For Si3SnC4 (P-43m), the question is which strain along [111] under uniaxial stress gives a band gap of 2.002 eV, to within 0.008 eV. It is answered with r2SCAN calculations in the unnamed plane-wave code. The available settings are limited to -3.6, -2.4, -1.2 and 0 %.

At 0 %, the first result is 2.045 eV. The first run used a setting at one end of the available range, and its value was too high. Only settings on one side therefore remain, and the next is -1.2 %, which gives 2.004 eV. This is within the tolerance, so the search ends.